# Finding the pressure that gives Te (Pm-3m) the wanted lattice parameter a

We want to find the pressure at which Te (Pm-3m) has a lattice parameter a of 3.1237 Å, give or take 0.0040 Å. To find it, we run SevenNet-0 in SevenNet. The set of possible runs is limited to 0, 1, 2 and 4 GPa.

Starting at 0 GPa, the result is 3.1990 Å.

The current value is too high. It is known that pressure usually shortens the lattice parameters. Following that, the next setting is 2 GPa, with a result of 3.1577 Å.

A straight line through the last two results hits the target at roughly 3.6 GPa. The nearest setting to that is 4 GPa, which gives 3.1211 Å.

That meets the target of 3.1237 Å within the tolerance. The search took three runs in total.